One candidate at a time, the change in volume per atom of 10 point defects in crystals that contain sulfur is calculated with PET-OMat-S+D3(BJ) in UPET until one lies within 0.2 % of -0.9 %. From earlier calculations, the distances to the site's neighbours of the candidates are as follows.

| candidate | crystal structure | defect | mean distance to neighbours (Å) |
|---|---|---|---|
| BPS4 | I222 | 25% Ge, +2.4% biaxial strain in the (001) plane | 2.215 |
| Cd2SeS | R3m | 25% As, −3% biaxial strain in the (0001) plane | 2.553 |
| PtSnSe2S2 | P3m1 | Al-doped, cell of 24 atoms | 2.517 |
| AlGaS3 | R-3 | 12.5% Si | 2.361 |
| CdHgS2 | P3m1 | 25% Br | 2.926 |
| Rb2MnS2 | Ibam | Cu-doped, cell of 30 atoms | 2.402 |
| W5Te4Se2S4 | Cm | 10% Sb | 2.708 |
| Mo4TeSe5S2 | P3m1 | 6.67% Cl | 2.507 |
| Al2SeS | P-6m2 | 25% P | 2.255 |
| CsMo3S3 | P6_3/m | Sb-doped, cell of 28 atoms | 2.816 |

The choice draws on earlier results for point defects in crystals that contain sulfur: those with a larger distance to the site's neighbours mostly show a larger change in volume per atom. Starting with CdHgS2 with 25% Br, the calculation gives 11.4 %. Too high. Next comes BPS4 with 25% Ge, whose distance to the site's neighbours is smaller, at 2.215 Å, and its result is -1.4 %. The last two results, joined by a straight line, point to a distance to the site's neighbours near 2.243 Å. Next is Al2SeS with 25% P, whose distance to the site's neighbours of 2.255 Å is closest, and it gives -1.0 %. With this result, the crystal sought has been found.